This page tracks a search for the share of Se replaced by S that brings the maximum zone-centre vibration frequency of BeSe (zinc blende) to 626 cm⁻¹ within 4 cm⁻¹, with each run done in GPAW 26.7.0 at the PBE level. Only the settings 0, 25, 50, 75 and 100 % are available for runs, so the search is limited to these.

The first run, at 75 %, gives 649 cm⁻¹. Because the result is too high and the trend is not yet known, a second calculation follows at 50 %, with 634 cm⁻¹.

A straight line through the last two runs reaches the target at about 37 %. The nearest available setting is 25 %, and it gives 614 cm⁻¹. We have to stop here without a match. The settings 25 % and 50 % sit next to each other, and their results bracket the target of 626 cm⁻¹, but both miss it by more than the tolerance allows. The better one is 50 %, at 634 cm⁻¹, and a straight line between them crosses the target near 40 %.